The target is a net spin moment per atom of 1.014 μB for Co2NiRh (Pmm2), to within 0.040 μB. The setting varied is share of Co replaced by Cu, and each run uses PBE in VASP 6.6.1. Calculations are available only at the following settings: 0, 25, 50 and 75 %.

Starting at 50 % yields 0.817 μB. This is too low. A single run does not show which way to go, so a second run is made at 75 %. It gives 0.457 μB. Drawing a straight line through the two latest results puts the target near 36 %. At 25 %, the nearest setting, the result is 1.036 μB. Here the result is close enough to 1.014 μB to fall within the tolerance, which ends the search.

All runs are collected in the following table, in the order carried out.

| share replaced (%) | net moment per atom (μB) |
|---|---|
| 50 | 0.817 |
| 75 | 0.457 |
| 25 | 1.036 |